On the pressure required for a chosen lattice parameter b in ZrNb2Ru2N5 (Imm2)

This study identifies, by calculation, the pressure required for the lattice parameter b of ZrNb2Ru2N5 (Imm2) to equal 4.404 Å within 0.003 Å. All runs use MACE-MPA-0 as implemented in MACE 0.3.16. The search is restricted to the discrete settings 0, 5, 10 and 15 GPa.

At 0 GPa, the first run returns 4.439 Å. The present value is too high. Because pressure usually shortens the lattice parameters, the appropriate next setting is 5 GPa, and this yields 4.421 Å. A linear estimate from the two latest runs gives approximately 9.7 GPa. Running at the nearest available setting, 10 GPa, yields 4.403 Å. Agreement with 4.404 Å is thus achieved within the tolerance, concluding the search after three runs.